**Finding the shear strain between [0001] and [11-20] that gives GaN (wurtzite) a chosen minimum direct gap**

At what shear strain between [0001] and [11-20] does the minimum direct gap of GaN (wurtzite) reach 2.758 eV, to within 0.008 eV? We answer this with calculations using HSE06@PBE in GPAW. The atomic positions and cell shapes come from an earlier relaxation with PBE. The choice is restricted to 0, +1.8, +3.6 and +5.4 %, since these are the only settings at which a run can be made.

The first run, at 0 %, gives 2.919 eV. Starting at an end of the range gave a value that was too high. That leaves a single direction to search in, and the next choice is +1.8 %. It yields 2.883 eV.

The last step went the right way but not far enough, so we go on to +3.6 %. This gives 2.827 eV. By a straight-line estimate from the two latest runs, we need about +5.8 %. The closest setting is +5.4 %, which gives 2.762 eV. This result lies within the tolerance, which completes the search.

All of these runs are gathered in the table that follows, listed in the order in which they were done.

| strain (%) | minimum direct gap (eV) |
|---|---|
| 0 | 2.919 |
| 1.8 | 2.883 |
| 3.6 | 2.827 |
| 5.4 | 2.762 |